For Si9SnC2 (P3), we need the biaxial strain in the (0001) plane at which its volume per atom comes to 16.77 Å³ within 0.05 Å³. We find it with PET-OMAD-S runs in UPET 0.3.1. We can run at -2, -1, 0, +1 and +2 % only.

At 0 %, the first result is 17.02 Å³. The value so far is too high. Since stretching a crystal usually gives it more volume, the next run uses -2 %, which gives 16.51 Å³. Next, a linear estimate: about -1.0 %. The nearest available setting is -1 %, and it gives 16.76 Å³. The target of 16.77 Å³ is thus met within the tolerance after three runs.

The runs described above are listed below in the order they were made.

\begin{tabular}{lr}
\hline
strain (\%) & volume per atom (Å³) \\
\hline
0 & 17.02 \\
-2 & 16.51 \\
-1 & 16.76 \\
\hline
\end{tabular}